## Tuning the volume per atom of ZnCd3S4 (P3m1) through the biaxial strain in the (0001) plane

For ZnCd3S4 (P3m1), the biaxial strain in the (0001) plane is varied until the volume per atom reaches 23.8 Å³ within 0.1 Å³. Each run is a Stillinger-Weber calculation in LAMMPS 22 Jul 2025. At present, the runs are limited to -2.4, -1.2, 0, +1.2 and +2.4 %.

Starting at +2.4 % gives a value of 24.2 Å³. The value so far is too high. Since stretching a crystal usually gives it more volume, the next run uses 0 %, which gives 23.4 Å³. Drawing a straight line through the last two results puts the target near +1.2 %. The closest setting on offer, +1.2 %, gives 23.8 Å³. With the target of 23.8 Å³ met within the tolerance, the search ends.